We wanted to find the strain along [0001] under uniaxial stress at which NaNbO3 (R3c) had a volume per atom of 12.77 Å³, give or take 0.01 Å³. For that we ran vdW-DF2 in SIESTA 5.4.2. Only the settings -1.5, -0.75, 0, +0.75 and +1.5 % are admissible for the calculations.

The first run, at -1.5 %, gave 12.73 Å³.

At this point the value was too low. We knew that stretching a crystal usually gives it more volume, so we moved to -0.75 %, which gave 12.77 Å³. So we had hit the target within the tolerance and stopped.